Among 10 crystals that contain antimony, which one has a bulk modulus of 26.0 GPa to within 3.0 GPa? I find out by calculating candidates one by one with PBEsol, in VASP 6.6.1. The following table collects the mean nearest-neighbour distances of the candidates, taken from earlier calculations.

```json
[
  {"candidate": "K4Mg4SbAs3", "structure": "I4mm", "mean nearest-neighbour distance (Å)": 2.98},
  {"candidate": "MgNi2Sb", "structure": "Heusler", "mean nearest-neighbour distance (Å)": 2.64},
  {"candidate": "GaB3Sb4", "structure": "Amm2", "mean nearest-neighbour distance (Å)": 2.32},
  {"candidate": "Hf4CoIr3Sb4", "structure": "P-43m", "mean nearest-neighbour distance (Å)": 2.65},
  {"candidate": "In4SbN3", "structure": "P-43m", "mean nearest-neighbour distance (Å)": 2.29},
  {"candidate": "Ga4BiSb3", "structure": "Pmm2", "mean nearest-neighbour distance (Å)": 2.66},
  {"candidate": "Al6Sb2AsP3", "structure": "P3m1", "mean nearest-neighbour distance (Å)": 2.43},
  {"candidate": "ZnGaSb", "structure": "half-Heusler", "mean nearest-neighbour distance (Å)": 2.80},
  {"candidate": "Y2SbP", "structure": "P4/mmm", "mean nearest-neighbour distance (Å)": 2.94},
  {"candidate": "Al4GaSb2As3", "structure": "R3m", "mean nearest-neighbour distance (Å)": 2.51}
]
```

Earlier results for crystals that contain antimony show that those with a larger mean nearest-neighbour distance mostly have a lower bulk modulus, and I use this to guide the choice.

A first calculation, for Al4GaSb2As3, gives a bulk modulus of 61.7 GPa.

Too high. I therefore pick Ga4BiSb3, whose mean nearest-neighbour distance is larger at 2.66 Å, and obtain 49.0 GPa.

A linear estimate from the last two results places the target near a mean nearest-neighbour distance of 2.93 Å. The closest remaining candidate is Y2SbP (2.94 Å). It gives 75.3 GPa.

This goes against the rule: Y2SbP lies further from the target than before. So mean nearest-neighbour distance alone does not settle the matter, and I continue. To bring the value down I take K4Mg4SbAs3, whose mean nearest-neighbour distance of 2.98 Å is larger. It yields 27.1 GPa.

The search is complete after four runs, since this is the crystal sought.